For BaZrN2 (P4/nmm), we vary the strain along [001] under uniaxial stress and calculate the density with HSE06 in VASP 6.6.1 until it meets 5.85 g/cm³, within 0.01 g/cm³. Our setup supports runs at -1.5, 0, +1.5 and +3 % only.

We start at +3 % and obtain 5.81 g/cm³. The value so far is too low. Since stretching a crystal usually lowers its density, the search moves to 0 %, which gives 5.89 g/cm³.

A linear estimate from the last two runs puts the target near +1.5 %. We run at +1.5 %, the closest available setting, and obtain 5.85 g/cm³. This value falls within the tolerance, and the search concludes.